The question is which of 11 crystals that contain sulfur reaches a refractive index of 2.191, to within 0.020. Each candidate is calculated in turn using PBEsol in VASP 6.6.1. Values of band gap from earlier calculations are collected for all candidates in the following table.

| candidate | band gap (eV) |
|---|---|
| MgCdSeS (Pmm2) | 1.6 |
| LaTlS2 (R-3m) | 1.8 |
| Na2PtS2 (Immm) | 0.6 |
| Zn3CdS4 (Pm) | 1.7 |
| RbLaS2 (R-3m) | 2.5 |
| CsKMgS2 (P-4m2) | 2.0 |
| AlAgSeS (I2_12_12_1) | 1.5 |
| Zn2BeSe2S (Imm2) | 2.0 |
| NaYbS2 (R-3m) | 2.2 |
| Zn3Al3AsP2S3 (Cm) | 1.7 |
| NbAg3Te3S (R3m) | 0.9 |

Among crystals that contain sulfur, a larger band gap has mostly come with a lower refractive index in earlier results. The search used this to decide which candidate to try.

The first candidate is Zn3Al3AsP2S3, and its refractive index comes out as 2.709. The result is above the target, so we choose a crystal with a larger band gap, namely RbLaS2 (2.5 eV). It gives 2.197. This crystal meets the target within the tolerance, which ended the search after two runs.